The aim is to find, among 12 crystals of three elements, one with a maximum zone-centre phonon frequency without LO shift of 650.2 cm⁻¹ (tolerance 20.0 cm⁻¹). Each candidate is calculated in turn with PET-MAD-S 1.6 in UPET 0.3.1.

Earlier calculations give the mean nearest-neighbour distance of each candidate:

| candidate | structure | mean nearest-neighbour distance (Å) |
|---|---|---|
| NaMoSe3 | cubic perovskite | 2.700 |
| Al3P2N | Imm2 | 2.072 |
| BaSrO2 | R-3m | 2.646 |
| LuPdGe | P6_3mc | 2.665 |
| Zn3Te2Se | P-3m1 | 2.774 |
| GaCu6Sn | Pmm2 | 2.578 |
| Ti3WO8 | P2/m | 1.936 |
| Cd3SbP | Pmm2 | 2.737 |
| WMo3Si8 | Immm | 2.576 |
| K6Br3N | Fm-3m | 2.957 |
| Ge4Pb7C3 | R3m | 2.497 |
| TiSiC2 | R3m | 1.924 |

Earlier results show that, for crystals of three elements, the maximum zone-centre phonon frequency without LO shift is mostly lower when the mean nearest-neighbour distance is larger. This guides which candidate comes next.

1. We start with BaSrO2, which gives 416.9 cm⁻¹.
2. Since the value is too low, we pick Ge4Pb7C3 with its smaller mean nearest-neighbour distance (2.497 Å) and obtain 468.3 cm⁻¹.
3. A straight line through the last two results puts the target at a mean nearest-neighbour distance of about 1.970 Å. Closest among those left is Ti3WO8 (1.936 Å), which gives 730.9 cm⁻¹.
4. By a straight line through the last two results, the target lies at a mean nearest-neighbour distance of about 2.108 Å. The closest remaining crystal, Al3P2N (2.072 Å), gives 658.3 cm⁻¹.

This lies close enough to the target of 650.2 cm⁻¹, which makes this crystal the answer.